This search looks for the strain along [001] under uniaxial stress at which the mean nearest-neighbour distance of AlAs (zinc blende) equals 2.463 Å, with a tolerance of 0.001 Å. The calculations are done with PET-OMAD-S in UPET 0.3.1. Calculations are available only at -1.6, -0.8, 0, +0.8 and +1.6 %.

A first calculation at 0 % yields 2.459 Å. It is established that stretching a crystal usually moves its atoms apart. With the value so far too low, the search continues at +1.6 %. The result is 2.464 Å. The search ends here, after two runs. The result is within the tolerance. An interpolation between the runs places the exact value of 2.463 Å near +1.280 %.